### How I found the biaxial strain in the (11-20) plane for a chosen strain normal to the plane in AlGaB3N5 (R3m)

To find the biaxial strain in the (11-20) plane that brings the strain normal to the plane of AlGaB3N5 (R3m) to -0.636 % (within 0.080 %), I ran a series of PBEsol calculations in VASP. The only settings I can do runs at are -1.5, -0.75, +0.75 and +1.5 %.

At +1.5 % the first calculation gives -0.795 %. The result so far is too low, and a crystal that is stretched in a plane usually gets thinner across it. That points to +0.75 %, and the run there gave -0.403 %. The target of -0.636 % lies between the results for +0.75 % and +1.5 %, which are neighbouring settings, but neither result is within the tolerance. The closer one is +1.5 %, with -0.795 %. A straight line between the two results reaches the target at about +1.20 %.